The 12 crystals that contain indium are searched for a band gap of 1.261 eV, within 0.060 eV, by calculating one candidate at a time with HSE06@PBE in GPAW. The structures used here are those relaxed with PBE. The mean atomic mass of each candidate is already known:

| candidate | mean atomic mass (u) |
|---|---|
| LaIn2BO6 (R32) | 47.54 |
| CsHf2InO6 (P4/mmm) | 70.07 |
| Al3In3WO12 (R3) | 42.17 |
| Al3In3AsP5 (P1) | 54.60 |
| Ga4InP5 (Imm2) | 54.86 |
| InHgAsS3 (Cc) | 81.09 |
| AlIn5P6 (Pm) | 65.58 |
| AlGa2InP4 (Aem2) | 50.64 |
| Al3Ga2InN6 (P3m1) | 34.94 |
| TaInPb2O6 (P4/mmm) | 80.62 |
| In2O3 (P6/mmm) | 55.53 |
| InHF2 (P4/mmm) | 38.46 |

For crystals that contain indium, earlier results link a higher mean atomic mass mostly to a smaller band gap. The search uses this to choose candidates.

AlGa2InP4 comes first and gives 2.343 eV. Too high, hence a higher mean atomic mass. CsHf2InO6, at 70.07 u, gives 1.279 eV. With the result inside the tolerance of the target, this crystal is the one sought. The search took two runs.